Here the question is at which pressure the maximum zone-centre phonon frequency without LO shift of HgSe (zinc blende) comes to 129.97 cm⁻¹ (within 0.50 cm⁻¹). Calculations with PBEsol in ABINIT 10.8.3 provide the answer. Runs are available at 0, 0.5, 1 and 2 GPa and at no other settings.

A first run at 2 GPa returns 135.59 cm⁻¹.
Because the first run was already at a limit of the range and came out too high, the remaining choices all fall on one side. 1 GPa was next in line and produced 130.11 cm⁻¹.
The result falls within the tolerance, so this setting is the one we keep.